The question is at which share of Ru replaced by Cu the linear thermal expansion coefficient at 300 K of ScRu (CsCl type) reaches 11.32 ×10⁻⁶/K, within 0.30 ×10⁻⁶/K. Calculations with PET-OMAD-S in UPET 0.3.1 answer it. The available runs are limited to 0, 25, 50, 75 and 100 %.

The search starts at 75 %. This gives 12.44 ×10⁻⁶/K. This is above the target. A second run, at 25 %, is needed to find the direction. It gives 9.95 ×10⁻⁶/K. A straight line through the last two runs reaches the target at about 53 %. The nearest setting available is 50 %. It gives 11.14 ×10⁻⁶/K. That is within the tolerance, so no further run is needed.